Finding the biaxial strain in the (001) plane that gives Cd4Pt3 (C2/m) a chosen volume per atom

The task: find the biaxial strain in the (001) plane at which Cd4Pt3 (C2/m) has a volume per atom of 20.89 Å³, to within 0.01 Å³. We compute with PET-OMat-S in UPET. Only -1.5, -1, -0.5 and 0 % are available as settings for the runs.

The first run, at 0 %, gives 20.98 Å³. We know that stretching a crystal usually gives it more volume. With the current value too high, this points to -0.5 %, which yields 20.89 Å³. This matches the target 20.89 Å³ within the tolerance, so no further run is needed. The search uses two runs.